This section determines the share of Zn replaced by Cd at which MgZnSeS (P3m1) has a density of 3.70 g/cm³, within 0.02 g/cm³, using SevenNet-0 in SevenNet. Calculations can only be run at 0, 33.3, 66.7 and 100 %.

At 100 %, the first run gives 3.89 g/cm³. Because the opening run already used the outermost setting and came out too high, the search could move in one direction only. The next run used 33.3 %, with the result 3.69 g/cm³. Since the result falls within the tolerance of the target, the search ends. An interpolation between the runs places exactly 3.70 g/cm³ at about 36.6 %.